A search was made for the pressure at which the minimum direct gap of ZnSe (wurtzite) equals 1.490 eV to within 0.010 eV, using PBEsol as implemented in VASP 6.6.1. Calculations are available only at 0, 1, 2, 3 and 4 GPa, so the search is confined to these settings.

Starting at 3 GPa, the calculation gives 1.445 eV. This is too low, and a single run does not show in which direction to move, so a second calculation is made at 2 GPa. It gives 1.390 eV.

A linear estimate based on the two most recent runs places the target near 3.8 GPa, so the next calculation is made at 4 GPa, the closest available setting. It yields 1.496 eV. After three runs, the setting 4 GPa gives 1.496 eV, which satisfies the target.